# Screening of crystals of three elements for a set formation energy

PBEsol calculations in ABINIT are run one candidate at a time to find which of 9 crystals of three elements has a formation energy of -2.6133 eV/atom, within 0.1000 eV/atom.

Known values of mean atomic mass for all candidates are as follows.

```
candidate  structure  mean atomic mass (u)
YGaO3           C2/m                  41.3
ZrHfN2         P-6m2                  74.4
Ti2SnO6         C222                  34.5
CuAuSn2        P-3m1                 124.5
RbIBr2        P4/mmm                  93.0
ZrSiO4      P2_12_12                  30.6
ZrWC2          P-6m2                  74.8
ScNbO4         P-4m2                  33.6
HfTa3C4       P4/mmm                  96.2
```

Guiding the choice here is a trend from earlier results for crystals of three elements, in which a higher mean atomic mass mostly comes with a higher formation energy.

The search begins with HfTa3C4, which gives -0.7841 eV/atom.

YGaO3 follows, as its mean atomic mass of 41.3 u is lower and the last result was too high. The result is -2.6670 eV/atom.

The search is complete, since this crystal's result is within the tolerance.